Searching films that contain iron for a chosen net spin moment per atom

Here are 15 films that contain iron. We want one whose net spin moment per atom comes to 1.72 μB, within 0.04 μB. Candidates are calculated one after another with PBEsol in SIESTA 5.4.2. The following table shows the density of states near the Fermi level of each candidate. These values come from earlier calculations.

| candidate | crystal structure | film | DOS within 0.2 eV of the Fermi level (states/eV per atom) |
|---|---|---|---|
| LaFeGe3(100) | I4mm | 8.6 Å | 0.664 |
| FeCoPt(100) | Imm2 | 6.6 Å | 1.069 |
| Fe2Ni(110) | I4/mmm | 8.6 Å | 0.990 |
| FeNi3(111) | Cu3Au type | 8.1 Å | 0.818 |
| Fe2NiO3(001) | – | 13 Å, Fe at the surface | 0.675 |
| MnFeNiPt(11-20) | R3m | 6.7 Å | 1.099 |
| GaFe3(111) | Cu3Au type | 6.2 Å | 1.109 |
| Fe2Co2NiPt(010) | Amm2 | 5.5 Å | 1.142 |
| FeNi2Pt(110) | Pmmm | 4.2 Å | 1.019 |
| Fe2B(101) | I4/mcm | 6.4 Å | 0.801 |
| LiFeO2(001) | I4_1/amd | 4.1 Å | 0.331 |
| MnFeNi2(100) | I-4m2 | 3.5 Å | 1.024 |
| FeCo2Ge(110) | Heusler | 6.0 Å | 0.721 |
| FeNiF4(010) | Cmmm | 6.7 Å | 0.968 |
| Fe2Ni2Ru(110) | – | 8 Å, Ru at the surface | 1.102 |

Past calculations on films that contain iron point to a trend. A higher density of states near the Fermi level mostly comes with a larger net spin moment per atom. This guides the choice of candidates.

The first candidate is FeCo2Ge(110). Its net spin moment per atom comes out at 1.25 μB. This is below the target. A candidate with a higher density of states near the Fermi level should help, and FeNiF4(010) has one, at 0.968 states/eV per atom. Its result is 1.00 μB. The guide misleads here. The result for FeNiF4(010) moved away from the target, showing that the density of states near the Fermi level is not everything. We keep going. To raise the value, the next choice has a higher density of states near the Fermi level: Fe2Co2NiPt(010), with 1.142 states/eV per atom, giving 1.79 μB. Following a straight line through the last two points leads to a density of states near the Fermi level of about 1.127 states/eV per atom. Among the remaining crystals, GaFe3(111) is closest, at 1.109 states/eV per atom. It yields 1.79 μB. That is too high, so the next candidate should have a lower density of states near the Fermi level. The choice is FeCoPt(100), whose density of states near the Fermi level is 1.069 states/eV per atom. It gives 1.69 μB. It lies within the tolerance, so this is the crystal that was sought. The search took five runs.